Finding a crystal with a given maximum atomic spin moment among crystals that contain manganese

Let us find, among 10 crystals that contain manganese, one whose maximum atomic spin moment is 3.53 μB within 0.04 μB. We calculate the candidates one by one with PBEsol in GPAW. The structures used here were relaxed beforehand with PBE. The table below lists the density of states near the Fermi level of each candidate, known from earlier calculations.

| candidate | DOS within 0.2 eV of the Fermi level (states/eV per atom) |
|---|---|
| MnGaCo2 (Heusler) | 0.588 |
| VMnAs2 (P-3m1) | 0.769 |
| Mn3Al3Rh2 (P-6m2) | 0.723 |
| NbMnBi2 (P-3m1) | 0.551 |
| MnFeNi2 (Pmmm) | 0.958 |
| MnFe4Ni3Pd2 (P4mm) | 0.793 |
| Li2MnFeO4 (I-4m2) | 0.468 |
| Y2MnCrO6 (P-6m2) | 0.251 |
| MnInO3 (P6_3/mmc) | 0.182 |
| MnGa (P4/mmm) | 0.488 |

Earlier results for crystals that contain manganese show that those with a higher density of states near the Fermi level mostly have a smaller maximum atomic spin moment. We use this to guide the choice.

As a first try we take NbMnBi2. The calculated maximum atomic spin moment is 3.45 μB. Since the result is too low, MnGa comes next. Its density of states near the Fermi level of 0.488 states/eV per atom is lower. The calculation gives 2.49 μB. The value for MnGa went the wrong way. This shows that the density of states near the Fermi level is only a rough guide. Being below the target, the result points to a lower density of states near the Fermi level. For MnInO3 (density of states near the Fermi level 0.182 states/eV per atom), the calculation gave 3.51 μB. The result is close enough, so the search can stop here with this crystal.